The aim is to identify, among 10 films that contain carbon, one with an ionisation energy of 5.148 eV within 0.100 eV, and to this end the candidates are calculated one at a time with PBE in Quantum ESPRESSO 7.5. Before these calculations were carried out, the crystal structures had been relaxed with a different method, PBEsol.

The table below gives the band gap of the candidates, taken from earlier calculations.

```json
[
  {"candidate": "Si2CN4(100)", "crystal structure": "Aea2", "film": "13.8 Å", "band gap (eV)": 3.77},
  {"candidate": "SiC(110)", "crystal structure": "zinc blende", "film": "6.2 Å, H-capped", "band gap (eV)": 2.45},
  {"candidate": "PbCO3(010)", "crystal structure": "Pnma", "film": "10.3 Å", "band gap (eV)": 3.50},
  {"candidate": "Y2SeC(11-20)", "crystal structure": "R-3m", "film": "7.4 Å", "band gap (eV)": 0.78},
  {"candidate": "CO2(0001)", "crystal structure": "P3_221", "film": "4.6 Å", "band gap (eV)": 5.45},
  {"candidate": "SiGe2C(11-20)", "crystal structure": "P3m1", "film": "7.1 Å", "band gap (eV)": 0.16},
  {"candidate": "Al2TeC(11-20)", "crystal structure": "R3m", "film": "7.3 Å", "band gap (eV)": 0.81},
  {"candidate": "HfSiC2(11-20)", "crystal structure": "R3m", "film": "11.5 Å", "band gap (eV)": 0.53},
  {"candidate": "Si3C(11-20)", "crystal structure": "P3m1", "film": "6.8 Å", "band gap (eV)": 0.18},
  {"candidate": "LiC(010)", "crystal structure": "Immm", "film": "12.0 Å", "band gap (eV)": 2.71}
]
```

Earlier results for films that contain carbon show that those with a larger band gap mostly have a higher ionisation energy, and this trend guides the choice of candidates.

1. The search begins with Al2TeC(11-20), whose ionisation energy comes out as 4.648 eV.
2. Since this is too low, a crystal with a larger band gap is taken next: SiC(110), with a band gap of 2.45 eV, which gives 5.168 eV.

This crystal thus meets the target of 5.148 eV, which concludes the search.